## Which pressure gives CuAg5As2S8 (C2) the right mean nearest-neighbour distance

We want to find the pressure at which CuAg5As2S8 (C2) has a mean nearest-neighbour distance of 2.300 Å, give or take 0.001 Å. To get there, we run HSE06 in VASP. We can only run it at 0, 0.5, 1, 1.5 and 2 GPa, so those are the settings to pick from.

The first run, at 0 GPa, gives 2.311 Å. The value so far is too high, and we know that pressure usually brings the atoms closer together. That points us to 1 GPa, which gives 2.301 Å. That lands inside the tolerance around the target of 2.300 Å, so we stop.